# Selection of a crystal from crystals of space group Cmcm by its volume per atom

Among 10 crystals of space group Cmcm, we look for a volume per atom of 14.1 Å³, within 0.2 Å³, by computing one candidate at a time with PBEsol in GPAW. The following table gives the known mean atomic mass of each candidate.

\begin{tabular}{lr}
\hline
candidate & mean atomic mass (u) \\
\hline
ZrNi & 75 \\
Ga & 70 \\
ScRe2SiC & 91 \\
Cu3Ag3Pt & 101 \\
Hf3Ni2Si3 & 92 \\
SrTe2O6 & 49 \\
SrZrO3 & 45 \\
Pt & 195 \\
Ce & 140 \\
CaFe2O4 & 31 \\
\hline
\end{tabular}

Among crystals of space group Cmcm, earlier results indicate that the mean atomic mass and the volume per atom mostly rise together, with a higher mean atomic mass pointing to a larger volume per atom. This guides the search.

1. The search begins with ZrNi, which yields 16.1 Å³.
2. The value exceeds the target. We therefore choose SrTe2O6, whose mean atomic mass is lower at 49 u, and obtain 13.9 Å³.

This crystal is therefore the one we look for, and the search ends.